Search among films that contain yttrium for a target minimum direct gap

Among 11 films that contain yttrium, which one has a minimum direct gap of 1.0 eV, within 0.1 eV? PBE calculations in CP2K are run for one candidate at a time. From earlier calculations, the candidates have the following values of mean nearest-neighbour distance.

```
candidate        crystal structure                   film  mean nearest-neighbour distance (Å)
LuYO3(11-20)                  P3m1                  7.2 Å                               2.1484
KYC4(010)                     C2/m                  7.7 Å                               1.7445
YPbPSe(110)                 P4/mmm                  8.9 Å                               2.8504
Y2Te2O(11-20)                P-6m2                  8.0 Å                               2.6350
YAl2GaO6(0001)                   –  9 Å, Y at the surface                               1.8986
YCuO2(11-20)                  R-3m                  5.3 Å                               1.9202
YTaO4(100)                   I-4m2                  6.0 Å                               1.9710
YPbPS(110)                  P4/mmm                  5.8 Å                               2.7530
Y2Si2O7(110)                  C2/m                 10.7 Å                               1.7487
LaLu2YO6(11-20)                  –  8 Å, Y at the surface                               2.1675
YNbO4(001)                    P2/c                 10.5 Å                               1.9592
```

For films that contain yttrium, earlier results indicate that the minimum direct gap is mostly smaller where the mean nearest-neighbour distance is larger. The search uses this to decide which candidate to try.

The search starts with YCuO2(11-20). The result is 1.9 eV. Above the target. A larger mean nearest-neighbour distance is needed, so LaLu2YO6(11-20) comes next, with 2.1675 Å. Its result is 2.8 eV. The rule of thumb fails for LaLu2YO6(11-20). Its result lies further from the target. Other things than the mean nearest-neighbour distance matter too. Search continues. To bring the value down, we select YPbPSe(110), whose mean nearest-neighbour distance of 2.8504 Å is larger, and obtain 0.4 eV. By a straight line through the two latest results, the target lies near a mean nearest-neighbour distance of 2.6797 Å. Y2Te2O(11-20) is closest among the rest, at 2.6350 Å, and gives 1.0 eV. This crystal meets the target. Done.